For Mg2SiO4 (I4/mmm), the aim is a minimum direct gap of 4.68 eV, within 0.02 eV, by adjusting the pressure. Each run is calculated with PBE+D3(BJ) in VASP. Runs could be performed at 0, 2.5, 5 and 10 GPa and at no other settings.

At 0 GPa, the first run yields 4.47 eV. The first run, at the extreme end of the available settings, gives a value below the target, so only the settings on one side remain. The next is 2.5 GPa, which gives 4.58 eV. By a linear estimate from the last two runs, the target lies at about 4.8 GPa. The nearest setting, 5 GPa, yields 4.68 eV. With this value inside the tolerance, no further runs are needed.